Which of 13 crystals that contain magnesium has a mean nearest-neighbour distance of 2.689 Å, within 0.030 Å? We calculate the mean nearest-neighbour distance one candidate at a time with LDA in SIESTA.

For every candidate, the mean atomic mass is known in advance. The table lists it.

| candidate | structure | mean atomic mass (u) |
|---|---|---|
| Mg2CdHg2Te5 | I-4m2 | 120.0 |
| Mg3CuO4 | Pm-3m | 25.1 |
| Mg4GaCuO6 | P2/m | 27.2 |
| MgCd4Te2S3 | I4mm | 82.5 |
| MgHg2AsP | P3m1 | 106.3 |
| Mg6TeSe5 | R3 | 55.7 |
| Ca2MgSe3 | P-3m1 | 56.9 |
| CaMg2SbN | P4/mmm | 44.9 |
| Mg6SeS5 | P3m1 | 32.1 |
| MgCdF4 | Cmmm | 35.5 |
| MgZnSbI | P3m1 | 84.6 |
| Mg4Se3S | Pm-3m | 45.8 |
| Mg2CdWO6 | Imm2 | 44.1 |

Earlier results for crystals that contain magnesium show that those with a higher mean atomic mass mostly have a larger mean nearest-neighbour distance, and this guides the choice.

1. For Mg2CdWO6, the first candidate, we get 1.919 Å.
2. To bring the value up, we take Mg2CdHg2Te5, a crystal with a higher mean atomic mass of 120.0 u. The result is 2.789 Å.
3. A linear estimate from the last two results suggests a mean atomic mass of roughly 111.3 u. The closest remaining candidate is MgHg2AsP, with 106.3 u, whose calculation yielded 2.683 Å.

The result identifies this crystal as the one sought, which completes the search.